The question is which biaxial strain in the (0001) plane brings the band gap of Al3GaO6 (R-3) to 6.18 eV, within 0.04 eV. Runs with HSE06@PBE in GPAW are used to find it. Each crystal structure had first been relaxed using PBEsol. The calculations are available only at the following settings: -2, -1, 0, +1 and +2 %.

A first calculation is made at -2 %. It yields 7.01 eV. The first run was made at an extreme setting. Its result was too high. This left only the settings on one side as candidates. The next choice was -1 %, which gave 6.90 eV. The change was in the right direction but insufficient. The search continues at 0 %, which yields 6.65 eV. The last two runs suggest, by a linear estimate, a setting of about +1.9 %. The closest available one is +2 %. It gives 6.16 eV. This result lies within the tolerance, so the search ends here.